# ZnS (zinc blende): setting the density by adjusting the biaxial strain in the (111) plane

The question was at which biaxial strain in the (111) plane the density of ZnS (zinc blende) reaches 4.34 g/cm³, to within 0.01 g/cm³. I've tried to answer it with LDA calculations in SIESTA 5.4.2. The calculations can only be run at -1, -0.5, 0, +0.5 and +1 %.

Starting at 0 %, I obtained 4.36 g/cm³. Because stretching a crystal usually lowers its density, a value that is too high tells you which side of the range to search. I therefore went to +0.5 % and got 4.34 g/cm³. That falls within the tolerance, so no further runs were needed.